Our goal is a volume per atom of 41.5 Å³, within 0.5 Å³, among 12 crystals that contain lead. We compute the volume per atom of one candidate after another with r2SCAN in VASP.

Our starting point is the mean atomic mass of each candidate, listed below.

```
candidate                   mean atomic mass (u)
Na2CdPb (F-43m)                            91.40
CaZrTiPbO6 (F-43m)                         48.24
Hf2TiSnPb4O12 (I4mm)                       77.22
CsPbBr3 (cubic perovskite)                115.96
SrAl2PbO6 (P4/mmm)                         44.48
LiRePb2O6 (Fm-3m)                          70.35
BaZr2PbO6 (P4mm)                           62.30
HfTi2Pb3O9 (P-3m1)                         69.32
ZrTiPb2O6 (Pmm2)                           64.95
CsLaPb2O6 (P4/mmm)                         78.22
GePbSe2 (P4/mmm)                          109.44
SnPb2S3 (P2_1/m)                          104.88
```

Earlier results on crystals that contain lead point to a trend: where the mean atomic mass is higher, the volume per atom is mostly larger. This trend guides the choice.

1. For GePbSe2, our first candidate, the volume per atom is 26.0 Å³.
2. We need a higher value, so we choose CsPbBr3, with a higher mean atomic mass of 115.96 u. Its result is 41.4 Å³.

That value matches the target, 41.5 Å³, and the search ends after two runs.